# Finding a crystal with a wanted minimum direct gap among sheets that contain sulfur

Using GPAW with PBE+D3(BJ), the minimum direct gap is calculated for one candidate at a time, to find which of 9 sheets that contain sulfur has a value of 1.302 eV, within 0.020 eV. The mean nearest-neighbour distance of each candidate is already known from earlier calculations and is listed in the table below.

```
candidate                        form  mean nearest-neighbour distance (Å)
SnBiSbS4                 single layer                                2.763
ZrHf4S10                 single layer                                2.547
ZrHf3Se7S                single layer                                2.642
GaInSeS     parallel, S over a hollow                                2.508
Pt3SeS5                  single layer                                2.405
SiSeS             parallel, Se over S                                2.374
ZrHfS6                   single layer                                2.344
ZrHfSeS3                     2 layers                                2.564
PtSn2Se4S2               single layer                                2.542
```

Among sheets that contain sulfur, the minimum direct gap has mostly been found to decrease as the mean nearest-neighbour distance becomes larger in earlier results, so this helped decide which candidate to try next.

The search starts with Pt3SeS5, which gives 1.817 eV.

Since the result is above the target, a crystal with a larger mean nearest-neighbour distance is chosen next. This is ZrHfSeS3, whose mean nearest-neighbour distance is 2.564 Å, and it gives 0.752 eV.

A straight line through the two latest results points to a mean nearest-neighbour distance near 2.482 Å. The remaining candidate closest to this is GaInSeS (2.508 Å). The calculation yields 1.313 eV.

This result is close enough to the target of 1.302 eV, so the search ends with this crystal after three runs.